Which of 10 crystals that contain cadmium has a formation energy of -1.77 eV/atom, within 0.06 eV/atom? The formation energy is calculated with MACE-MPA-0 in MACE 0.3.16, one candidate at a time.

The table gives the volume per atom of every candidate from earlier calculations.

| candidate | volume per atom (Å³) |
|---|---|
| In4CdAs4Se (R3m) | 29.9 |
| CaCdSn (P-62m) | 26.6 |
| Zn4CdHg3Se8 (R3m) | 27.1 |
| CsYCdN2 (P222) | 26.2 |
| Mg4ZnCdAs4 (Pm) | 21.8 |
| Mg2CdSe2S (Imm2) | 26.8 |
| Cd5HgTe6 (P3m1) | 36.9 |
| ZnCd3Si2Ge2O12 (P1) | 9.9 |
| MgZn2Cd2Se5 (C2/m) | 21.4 |
| Mg2ZnCdO4 (Pmm2) | 10.8 |

Within crystals that contain cadmium, earlier results show volume per atom and formation energy mostly rising together, a larger volume per atom with a higher formation energy. This guides the search. CaCdSn is calculated first and gives -0.51 eV/atom. This is too high, so the next candidate has a smaller volume per atom: ZnCd3Si2Ge2O12, with 9.9 Å³. It gives -1.76 eV/atom. Result for ZnCd3Si2Ge2O12: -1.76 eV/atom. This meets the target of -1.77 eV/atom.